Density of states near the Fermi level across crystals of space group I4/mmm: locating a wanted value

Which of 9 crystals of space group I4/mmm has a density of states near the Fermi level of 0.315 states/eV per atom, within 0.020 states/eV per atom? We answer this by calculating the density of states near the Fermi level with HISS in the unnamed plane-wave code, one candidate after the other. Before these calculations, the structures had been relaxed with r2SCAN. To guide the choice, here is the mean atomic mass of every candidate, known before the search.

| candidate | mean atomic mass (u) |
|---|---|
| Ti2Ta3 | 127.72 |
| Ta3W2 | 182.11 |
| AlAg8 | 98.88 |
| ScPd7As2 | 93.97 |
| BaRu2As2 | 97.86 |
| WMo8 | 105.72 |
| BaRh2As2 | 98.60 |
| NbAl5Ni2 | 43.15 |
| CaNi2Ge2 | 60.54 |

Earlier results for crystals of space group I4/mmm show that those with a higher mean atomic mass mostly have a higher density of states near the Fermi level. This guides which candidate to try next.

First up is BaRh2As2, with a result of 0.382 states/eV per atom.

Since the value is too high, we pick ScPd7As2, whose mean atomic mass is lower at 93.97 u. The calculation gives 0.319 states/eV per atom.

This is the crystal the search was looking for.